### Tuning the band gap of BiSbTe3 (single layer) by biaxial strain in its plane

The question is which biaxial strain in its plane gives BiSbTe3 (single layer) a band gap of 0.736 eV, allowing 0.010 eV. It is settled by PBEsol calculations in GPAW 26.7.0. Runs exist for 0, +0.8, +1.6 and +3.2 % only.

A first calculation at +1.6 % returns 0.596 eV. The result falls short of the target. To find the direction, a second run follows at +3.2 % and yields 0.464 eV.

The last two runs, joined by a straight line, point to roughly -0.10 %. 0 % is the closest setting available and yields 0.739 eV. With that, the result lies within the tolerance, and the search stops after three runs.